To find the strain along [11-20] under uniaxial stress for which the mean nearest-neighbour distance of TiMoSeS3 (P3m1) is 2.4243 Å (within 0.0006 Å), I ran a series of PBE+D3(BJ) calculations in GPAW. Only -1.5, -1, -0.5 and 0 % can be used as settings.

Starting at -1.5 %, I obtain 2.4198 Å.

I found the value to be too low. As stretching a crystal usually moves its atoms apart, the next setting to try was -0.5 %, and it gave 2.4262 Å.

A straight line through the last two runs reaches the target at about -0.80 %. The nearest available setting is -1 %, which gives 2.4232 Å.

Since the target of 2.4243 Å lies between the results of the adjacent settings -1 % and -0.5 %, and neither is within the tolerance, the search stops here without a match. I take -1 % as the closest setting (2.4232 Å). A linear estimate puts the target at about -0.82 %.